Calculations with r2SCAN+D3(BJ) in VASP 6.6.1 were used to find the biaxial strain in the (001) plane at which the in-plane stress of RuO4 (C2/c) came to 0.43 GPa, to within 0.06 GPa. Runs were available for -2, -1, +1 and +2 %, and only for these.

Starting at -1 %, the calculation returned -0.38 GPa. The value so far was too low. Because more stretching needs more tensile stress, the next run used +2 %, which gave 0.62 GPa.

A linear estimate from the last two runs put the target at about +1.4 %. The run was made at +1 %, the closest setting available, and gave 0.32 GPa. Neither +1 % nor +2 % gave a result within the tolerance, although the target of 0.43 GPa lay between their results and no available setting lay between them. The closest result was 0.32 GPa, for +1 %. A straight line between the two results reached the target at about +1.4 %.